Calculations with PBEsol in Quantum ESPRESSO are used to find at which strain along [100] under uniaxial stress the volume per atom of TiNbSi3Ge (C2) comes to 14.570 Å³, within 0.010 Å³. Runs could be performed at -1, -0.5, 0, +0.5 and +1 % and at no other settings.

A first calculation at 0 % gives 14.476 Å³. The value so far was too low. Since stretching a crystal usually gives it more volume, the next run moved to +0.5 %, which gave 14.526 Å³. Drawing a straight line through the last two results puts the target near +0.94 %, so the next run is at +1 %, the closest setting available. It gives 14.576 Å³. The result falls within the tolerance, which concluded the search.